NbP (I4_1md): determination of the pressure that yields a specified volume per atom

At which pressure does NbP (I4_1md) attain a volume per atom of 15.042 Å³, within 0.040 Å³? The question was addressed by a series of LDA calculations in GPAW 26.7.0. Runs can be carried out at 0, 3, 6 and 12 GPa and at no other settings.

The first run, at 0 GPa, gave 15.268 Å³. As the result is too high and pressure lowers the volume per atom, the search was moved accordingly. With 6 GPa, 14.856 Å³ was obtained.

Joining the last two results by a straight line puts the target at roughly 3.3 GPa. At 3 GPa, the nearest available setting, the result was 15.054 Å³. This lies within the tolerance, and the search was completed.